## Finding the biaxial strain in the (0001) plane that gives Zn2GeSnO6 (R3) a target mean nearest-neighbour distance

For Zn2GeSnO6 (R3), we look for the biaxial strain in the (0001) plane giving a mean nearest-neighbour distance of 1.9236 Å, accepting results within 0.0020 Å. The calculations use LDA in GPAW 26.7.0. The workflow supports runs at the following settings only: -2.4, -1.2, 0, +1.2 and +2.4 %.

We start at 0 %, which gives 1.9322 Å. At this point the result is too high. It is known that stretching a crystal usually moves its atoms apart, so the search moves to -2.4 %, obtaining 1.9153 Å. Drawing a straight line through the two most recent points suggests about -1.2 %. The closest setting that can be used is -1.2 %, yielding 1.9234 Å. That is within the tolerance of the target value, and no further runs are needed.